### Crystals of space group F-43m: search for a set bulk modulus

Among 12 crystals of space group F-43m, a crystal with a bulk modulus of 71 GPa, within 5 GPa, was sought. Candidates were calculated one after another with PBEsol in VASP. The following table gives the volume per atom of the candidates, as found in earlier calculations.

| candidate | volume per atom (Å³) |
|---|---|
| SrMgFeH6 | 9.123 |
| NaMg4Sc | 24.682 |
| Si5CN8 | 7.746 |
| Cu4AuSn | 13.936 |
| Li2GaPt | 13.402 |
| KNaGeF6 | 15.085 |
| GeCO4 | 14.963 |
| CaHfZnIr | 18.305 |
| RbKWCl6 | 25.852 |
| LuInCuAu | 18.393 |
| WTeS | 21.838 |
| InCu4Sn | 14.851 |

In earlier results for crystals of space group F-43m, those with a larger volume per atom had mostly shown a lower bulk modulus. The candidates were selected on this basis.

First, Si5CN8 was calculated, giving 314 GPa. Since the value was above the target, the search moved to a larger volume per atom with NaMg4Sc, at 24.682 Å³, which gave 34 GPa. A straight line through the last two results put the target at a volume per atom of about 22.444 Å³. Of the remaining candidates, WTeS (21.838 Å³) came nearest and gave 68 GPa. With this result, the crystal that had been sought was found after three runs.